Among 11 crystals that contain nitrogen, the search is for a crystal with a density of 14.57 g/cm³, allowing 0.40 g/cm³. Each candidate's density is computed in turn with PET-OMAD-S in UPET 0.3.1.

As a guide, the following table gives the mean atomic mass of each crystal, already known.

```
candidate   structure  mean atomic mass (u)
ScInN2         P4/nmm                    47
TaN             P-62m                    97
In3As2N         I-4m2                    85
Hf4TaC2N3        R-3m                    96
TaWN2            Imm2                    98
Sc4GaInN6          Pm                    37
Sr6BiSbN2       Fm-3m                    88
AlInBN3            Cm                    32
Mg3ZnSi4N8         P1                    23
AlB5Sb2N4          Cm                    32
Sr6CSN2        P4/mmm                    60
```

For crystals that contain nitrogen, earlier work suggests a general tendency: where the mean atomic mass is higher, the density is mostly higher as well. The search makes use of this.

The first candidate is Mg3ZnSi4N8, whose density comes out as 3.56 g/cm³.

The last result lies below the target, which points to a crystal with a higher mean atomic mass. Hf4TaC2N3, at 96 u, produces 13.94 g/cm³.

Too low, then. Moving to a higher mean atomic mass leads to TaWN2 (98 u), for which the calculation returns 15.71 g/cm³.

The result exceeds the target, and the search turns to a lower mean atomic mass. The choice is TaN, at 97 u, which yields 14.39 g/cm³.

This is the crystal the search was meant to find, and it took four runs to reach it.